We look for a crystal among 9 crystals of space group F-43m whose mean nearest-neighbour distance is 2.1391 Å, to within 0.0400 Å. Each candidate is calculated separately with r2SCAN, using GPAW 26.7.0.

Before the search, the mean atomic mass of each candidate is available. The values are these:

```
candidate  mean atomic mass (u)
In2AuSb                  137.09
Li2InAu                   81.42
LuYAuOs                  162.77
SiCO4                     17.35
LaYMgOs                  110.59
Li2CuSn                   49.03
KCaNbWO6                  45.19
Mn2AlCo                   48.95
LiMgAgSn                  64.46
```

For crystals of space group F-43m, earlier results indicate that the mean nearest-neighbour distance is mostly larger when the mean atomic mass is higher. The next candidate is chosen with this in mind. We begin with Li2InAu. Result: 2.8115 Å. That is too high, so a crystal with a lower mean atomic mass is next: KCaNbWO6, with a mean atomic mass of 45.19 u. It gives 2.1278 Å. This value matches the target of 2.1391 Å, so the crystal is the one sought, and we stop here.